# Finding the biaxial strain in the (001) plane that gives Ti2Ag (I4/mmm) its target basal-plane product of resistivity and mean free path

We want the biaxial strain in the (001) plane at which the basal-plane product of resistivity and mean free path of Ti2Ag (I4/mmm) comes to 18.7 ×10⁻¹⁶ Ω m², give or take 0.2 ×10⁻¹⁶ Ω m². Calculations with r2SCAN in the unnamed code should tell us. The settings available for runs are -1.5, 0, +1.5 and +3 %, and only those.

At 0 %, the first result is 18.1 ×10⁻¹⁶ Ω m².

That is too low, and one run does not show which way to move, so the second run goes at +1.5 %. It gives 18.7 ×10⁻¹⁶ Ω m². The search ends here, since this is within the tolerance. Total: two runs.